### Tuning the band gap of LaLuAl2O6 (I-42m) by strain along [110] under uniaxial stress

This memo records a search for the strain along [110] under uniaxial stress at which LaLuAl2O6 (I-42m) reaches a band gap of 3.712 eV, give or take 0.010 eV. All runs use PBEsol in VASP. The crystal structures were relaxed beforehand with PBE. The settings open to me are -2, -1, 0, +1 and +2 %. Nothing in between can be run.

A first calculation at 0 % yields 3.779 eV. This is above the target, but one run alone does not show the trend. The second run, at +1 %, gives 3.810 eV. From the last two runs, a linear estimate points to about -2.2 %, so I chose -2 % as the nearest available setting. It gives 3.681 eV. A linear estimate from the last two points puts the target near -1.3 %. I ran the closest setting, -1 %, and got 3.736 eV. I found no setting that works. -2 % and -1 % are adjacent settings whose results bracket 3.712 eV, yet both miss it by more than the tolerance. The nearer one is -1 %, at 3.736 eV. Linear interpolation puts the target at roughly -1.4 %.